Using PBE in CP2K, we calculate the formation energy of 13 crystals that contain magnesium one by one until one reaches -2.87 eV/atom, within 0.10 eV/atom.

Values of the volume per atom for all candidates, known from earlier calculations, are given here.

```json
[
  {"candidate": "MgGeC2N4", "structure": "C2/m", "volume per atom (Å³)": 12.596},
  {"candidate": "MgIn4CdO8", "structure": "F-43m", "volume per atom (Å³)": 14.148},
  {"candidate": "MgSi2GeP4", "structure": "I-4", "volume per atom (Å³)": 21.321},
  {"candidate": "MgZn5S6", "structure": "Pmm2", "volume per atom (Å³)": 20.834},
  {"candidate": "MgZnTe2", "structure": "Cm", "volume per atom (Å³)": 32.331},
  {"candidate": "MgAu3", "structure": "Cmmm", "volume per atom (Å³)": 17.635},
  {"candidate": "MgCd5O6", "structure": "C2", "volume per atom (Å³)": 16.303},
  {"candidate": "MgCd3", "structure": "R-3m", "volume per atom (Å³)": 22.715},
  {"candidate": "MgIn2O4", "structure": "spinel", "volume per atom (Å³)": 13.538},
  {"candidate": "Mg3WPb3Sb2O14", "structure": "P321", "volume per atom (Å³)": 16.160},
  {"candidate": "K2MgZnF6", "structure": "Fm-3m", "volume per atom (Å³)": 13.898},
  {"candidate": "Mg4ZrTiO8", "structure": "C2/m", "volume per atom (Å³)": 11.735},
  {"candidate": "MgMoPb2O6", "structure": "Fm-3m", "volume per atom (Å³)": 13.037}
]
```

Within crystals that contain magnesium, the formation energy has mostly been higher where the volume per atom is larger, according to earlier results. This rule, limited to crystals that contain magnesium, steers the choice of candidates.

1. First calculated is MgMoPb2O6, and the result is -1.79 eV/atom.
2. Since the result lies above the target, we turn to a crystal with a smaller volume per atom. This is Mg4ZrTiO8, at 11.735 Å³, and it gives -2.82 eV/atom.

With this result the search is complete, and this is the crystal that was looked for.